Crystals that contain sulfur screened for a given minimum direct gap

Calculations with HSEsol in VASP were run one candidate at a time to find which of 9 crystals that contain sulfur had a minimum direct gap of 1.2 eV, within 0.1 eV. The geometries came from an earlier relaxation with PBEsol. The mean atomic mass of each candidate was already known and is listed below.

| candidate | structure | mean atomic mass (u) |
|---|---|---|
| Zn4CdSe4S | Imm2 | 72.19 |
| Zn6Te3SeS2 | P31m | 76.51 |
| Sr3SO2 | P-3m1 | 54.49 |
| CdS | wurtzite | 72.23 |
| Cu2ZnSnS4 | I-4 | 54.93 |
| Rb2Pt3S4 | Fmmm | 98.27 |
| Cd8Se5S3 | P2/m | 86.89 |
| Al6SeC3S2 | P31m | 28.42 |
| ZnBeS2 | P-4m2 | 34.63 |

We used a trend seen in earlier results for crystals that contain sulfur: a higher mean atomic mass mostly went with a smaller minimum direct gap.

The calculation for the first candidate, Cd8Se5S3, gave 0.4 eV.

Because the last result was too low, Zn4CdSe4S, with a lower mean atomic mass of 72.19 u, was calculated next and gave 2.2 eV.

A linear estimate from the last two results placed the target near a mean atomic mass of 80.36 u. The closest remaining candidate was Zn6Te3SeS2 (76.51 u), which gave 1.2 eV.

This crystal met the requirement, and no further candidates were checked.